Which of 14 films with (100) faces has an electron affinity of 1.6 eV, within 0.1 eV? Candidates are calculated one by one, using HSE06@PBE in GPAW. The geometries used here are those obtained from an earlier relaxation with PBEsol.

Values of band gap from earlier calculations are available for all candidates and are given here.

<table>
<tr><th>candidate</th><th>crystal structure</th><th>film</th><th>band gap (eV)</th></tr>
<tr><td>Zn3Se2S(100)</td><td>Cmc2_1</td><td>17.6 Å</td><td>3.015</td></tr>
<tr><td>AlGa2P2N(100)</td><td>Imm2</td><td>5.4 Å</td><td>0.959</td></tr>
<tr><td>AlIn2N3(100)</td><td>Cmc2_1</td><td>15.3 Å</td><td>1.885</td></tr>
<tr><td>Al4GaP5(100)</td><td>Imm2</td><td>7.7 Å</td><td>2.111</td></tr>
<tr><td>Si3GeC2(100)</td><td>C2</td><td>9.9 Å</td><td>1.066</td></tr>
<tr><td>TaNbO5(100)</td><td>Pmn2_1</td><td>9.6 Å</td><td>4.111</td></tr>
<tr><td>CsRbO2(100)</td><td>Imm2</td><td>6.3 Å</td><td>2.149</td></tr>
<tr><td>Zn6Te5Se(100)</td><td>C2</td><td>19.1 Å</td><td>2.317</td></tr>
<tr><td>BaSrO4(100)</td><td>Pmn2_1</td><td>7.6 Å</td><td>3.915</td></tr>
<tr><td>GaInTeS(100)</td><td>Pmn2_1</td><td>8.2 Å</td><td>0.903</td></tr>
<tr><td>SiGeN2O(100)</td><td>P2_1</td><td>19.2 Å</td><td>4.463</td></tr>
<tr><td>MgPbO2(100)</td><td>P4/nmm</td><td>4.0 Å</td><td>2.792</td></tr>
<tr><td>ZrHfO4(100)</td><td>Pmmn</td><td>7.1 Å</td><td>5.413</td></tr>
<tr><td>ZnO(100)</td><td>P4_2/mnm</td><td>8.3 Å</td><td>2.878</td></tr>
</table>

Earlier results for films with (100) faces show that those with a larger band gap mostly have a smaller electron affinity. This guides the choice of candidates. First candidate: SiGeN2O(100), giving an electron affinity of 3.3 eV. The value exceeds the target. We therefore moved to ZrHfO4(100), whose band gap is larger at 5.413 eV, and obtained 1.6 eV. This is the crystal sought, and the search ends after two runs.